# Finding a crystal with a target entropy at 298 K among crystals of three elements

We want to find, among 11 crystals of three elements, one with an entropy at 298 K of 40.46 J/(K·mol of atoms) (within 1.00 J/(K·mol of atoms)). Each candidate is calculated in turn using PBEsol in VASP 6.6.1.

Each candidate's mean atomic mass is known beforehand and shown below.

```
candidate	structure	mean atomic mass (u)
Rb3KI4	Pm-3m	100.4
Mg4GePb	P4/mmm	62.8
Mg4TeSe3	Cm	57.7
Ga2SbP	I-42d	73.0
LiMgN	half-Heusler	15.1
Sc3PbC	Pm-3m	70.8
In2SbAs	P3m1	106.6
InAg2Au	P-3m1	131.9
MgSO4	Cmcm	20.1
TiAlCu	P3m1	46.1
CdPb2Se3	P-3m1	127.3
```

Earlier results for crystals of three elements suggest that a higher mean atomic mass usually goes with a higher entropy at 298 K, and we use that to guide the choice.

First up is MgSO4, and its entropy at 298 K is 15.01 J/(K·mol of atoms).

Since the result is too low, I moved to a crystal with a higher mean atomic mass, namely Rb3KI4 (100.4 u), which gives 57.95 J/(K·mol of atoms).

Fitting a straight line to the last two results suggests a mean atomic mass of about 67.7 u. Among the remaining candidates, Sc3PbC (70.8 u) is nearest, and it gives 27.46 J/(K·mol of atoms).

The linear estimate from the last two results is a mean atomic mass of roughly 83.4 u. Ga2SbP, with 73.0 u, is the closest of those left, and its result is 32.73 J/(K·mol of atoms).

So the search stops here without a hit. From what we have computed and the rule we followed, the mean atomic mass of the wanted crystal should lie between 73.0 u and 100.4 u. None of the remaining untried candidates lies there, and the nearest value we found was 32.73 J/(K·mol of atoms), for Ga2SbP.